Which of 12 strontium-doped crystals has a change in volume per atom of -3.0 %, within 0.2 %? To find out, we run r2SCAN calculations in the unnamed plane-wave code, one candidate per run. Here is the distance to the site's neighbours for every candidate, taken from earlier calculations:

```
candidate  crystal structure                      defect  mean distance to neighbours (Å)
Ba2MgAs2              Cmc2_1  Sr-doped, cell of 30 atoms                             3.28
LaZnSbS               P4/nmm  Sr-doped, cell of 32 atoms                             2.89
Cs2SeBr6               Fm-3m  Sr-doped, cell of 36 atoms                             3.68
RbIn2Au4              I4/mcm  Sr-doped, cell of 28 atoms                             3.33
BaNb4O6               P4/mmm  Sr-doped, cell of 44 atoms                             2.88
BaZnSO                  Cmcm  Sr-doped, cell of 32 atoms                             2.74
Ba5Ga5Sn               P-6m2  Sr-doped, cell of 33 atoms                             3.55
CaAl2O4               P2_1/m  Sr-doped, cell of 28 atoms                             2.49
WN                   WC type  Sr-doped, cell of 36 atoms                             2.40
CaO2                    C2/c  Sr-doped, cell of 54 atoms                             2.51
MoN                 P6_3/mmc  Sr-doped, cell of 32 atoms                             2.38
CaAl2Ni3              P6/mmm  Sr-doped, cell of 36 atoms                             3.20
```

We can lean on earlier results here. For strontium-doped crystals, a larger distance to the site's neighbours mostly comes with a smaller change in volume per atom.

Our first calculation is for Sr-doped Ba2MgAs2, which comes to -1.0 %.

The value is too high. A crystal with a larger distance to the site's neighbours is taken next, Sr-doped Cs2SeBr6 (3.68 Å), and gives -3.0 %.

This is the crystal that meets -3.0 %, and we stop.